For KLaHfTiO6 (F-43m), we look for the pressure that brings the minimum direct gap to 2.947 eV, allowing a deviation of 0.005 eV, and we do so by running r2SCAN calculations in GPAW. The calculations, however, can be carried out only at 0, 2, 4, 6 and 8 GPa, so any answer has to come from among these settings.

At 0 GPa, the first calculation gives a value of 2.863 eV. A value that is too low at an end of the range tells us which way to go, since settings exist on one side only. The next step is 4 GPa, and this run gives 2.920 eV.

A straight line through the last two runs reaches the target at about 5.9 GPa. The nearest available setting is 6 GPa, which gives 2.946 eV. That falls within the tolerance, so no further runs are needed, and the search is complete after three runs.